# Search among crystals that contain thallium for a wanted density

The question was which of 11 crystals that contain thallium would give a density of 9.20 g/cm³, with a tolerance of 0.30 g/cm³. Candidates were calculated one after the other with PBEsol in Quantum ESPRESSO.

The table below gives the mean atomic mass of every candidate, which was known beforehand.

| candidate | structure | mean atomic mass (u) |
|---|---|---|
| YTlBr4 | Cmmm | 102 |
| Tl4MoS4 | P-43m | 116 |
| Tl2Ru | Fddd | 170 |
| CsTlF2 | P4/mmm | 94 |
| VTl3Se2S2 | Fmm2 | 111 |
| TlAuO2 | R-3m | 108 |
| TlAgTe | Pnma | 147 |
| Hf4Tl3 | P6/mmm | 190 |
| GaTlBi2 | P4/mmm | 173 |
| TlAuPd2 | Pm-3m | 154 |
| GaTlTe2 | R-3m | 132 |

We used a trend seen in earlier results for crystals that contain thallium: a higher mean atomic mass mostly went with a higher density.

We started with Tl2Ru, which gave 13.94 g/cm³. Because the last result was too high, GaTlTe2, with a lower mean atomic mass of 132 u, was calculated next and gave 7.88 g/cm³. A straight line through the last two results put the target at a mean atomic mass of about 140 u. Of the candidates left, TlAgTe came nearest, at 147 u, and it gave 9.05 g/cm³. This was the crystal in question, found after three runs.